The maximum zone-centre phonon frequency without LO shift of 9 crystals that contain magnesium is calculated one by one with PBEsol in VASP until one comes within 20 cm⁻¹ of 322 cm⁻¹. Values of the bulk modulus for all candidates come from earlier calculations and are shown here.

| candidate | bulk modulus (GPa) |
|---|---|
| MgZnCd3Te5 (R3m) | 42 |
| MgZnAl4O8 (F-43m) | 197 |
| Mg4ZnCdO6 (P-3m1) | 160 |
| CaMg2 (P6_3/mmc) | 32 |
| MgZr3 (Pm-3n) | 85 |
| MgCdHgSe3 (P3m1) | 50 |
| MgCd3Te4 (P-4m2) | 40 |
| Mg2ZnC3N6 (C2/m) | 110 |
| MgCdS2 (R3m) | 60 |

Since earlier results for crystals that contain magnesium show a higher bulk modulus mostly going with a higher maximum zone-centre phonon frequency without LO shift, the bulk modulus is used to guide the choice.

The search starts with MgZnAl4O8, which gives a maximum zone-centre phonon frequency without LO shift of 750 cm⁻¹.

The result lies above the target. The next candidate therefore has a lower bulk modulus: Mg4ZnCdO6, at 160 GPa, which gives 642 cm⁻¹.

According to a straight line through the last two results, a bulk modulus of about 50 GPa should meet the target. The closest of the remaining crystals is MgCdHgSe3, with 50 GPa, which gives 280 cm⁻¹.

The last two results, joined by a straight line, point to a bulk modulus of about 63 GPa. Running MgCdS2 (60 GPa), the nearest remaining, gives 335 cm⁻¹.

This is the crystal sought, since its result meets the target of 322 cm⁻¹.